**Selecting from crystals that contain mercury by band gap**

One candidate at a time, the band gap of 13 crystals that contain mercury is calculated with PBE in GPAW until one lies within 0.10 eV of 2.54 eV. Before these calculations, all structures were relaxed with PBEsol.

Known in advance, the mean atomic mass of the candidates is shown below.

```
candidate                mean atomic mass (u)
Zn2BeHgTe4 (P-4m2)                      106.3
Al2CdHg3Pd2 (Pm)                        122.6
Cd4HgSe4S (R3m)                          99.8
Hg2SnTeS2 (Imm2)                        118.6
Cd3Hg3Te3Se2S (Cm)                      126.0
Zn4BeCdHg2Te4Se4 (Fmm2)                 100.7
BaHgF4 (R-3m)                            69.0
MgHgH3F (Amm2)                           41.2
Cd2Hg2Te2SeS (Pmm2)                     124.0
HgPbTeS (P4/mmm)                        141.9
Zn3Hg3SeS5 (P3m1)                        86.4
Be3HgS4 (P-43m)                          44.5
Cu6Hg3As4S12 (R3)                        66.7
```

The choice draws on earlier results for crystals that contain mercury: those with a higher mean atomic mass mostly show a smaller band gap. First in line is Al2CdHg3Pd2, whose band gap is 0.00 eV. With the result too low, Be3HgS4 is chosen for its lower mean atomic mass of 44.5 u. It yields 2.48 eV. This crystal is the one the search was looking for, found after two runs.